### A screen of crystals of space group C2/m for a chosen volume per atom

The task is to find, among 11 crystals of space group C2/m, a crystal with a volume per atom of 11.3 Å³ within 0.2 Å³. We calculate one candidate after another with PET-OMat-S, using UPET.

Each candidate comes with a known mean atomic mass, listed in the table below.

```
candidate,mean atomic mass (u)
Zr2Si3Sb,65
Li2TaMn3O8,35
Ta2NbWO8,64
Ni5Ag2,73
LaYO3,55
LuScFe4O8,41
HfV3O8,38
ZrHfCo4Si4,62
La4NiPdO8,61
Fe2NiPt,91
Sc4AlInN6,34
```

Earlier results show a trend for crystals of space group C2/m. When their mean atomic mass is higher, their volume per atom is mostly larger as well, so I let this guide the choice.

We start with Ni5Ag2, whose volume per atom comes out at 12.7 Å³. To bring the result down, we look for a crystal with a lower mean atomic mass. ZrHfCo4Si4, at 62 u, gives 13.5 Å³. For ZrHfCo4Si4, the result departs from the target, which the rule of thumb does not predict. Other factors besides the mean atomic mass play a role, so we continue. Because the result is too high, we move to a lower mean atomic mass and choose LuScFe4O8 (41 u). Its result is 12.4 Å³. Since the last value is too high, the next candidate is Sc4AlInN6, with a lower mean atomic mass of 34 u. We obtain 11.3 Å³. This matches 11.3 Å³ within the tolerance, so the search ends here after four runs.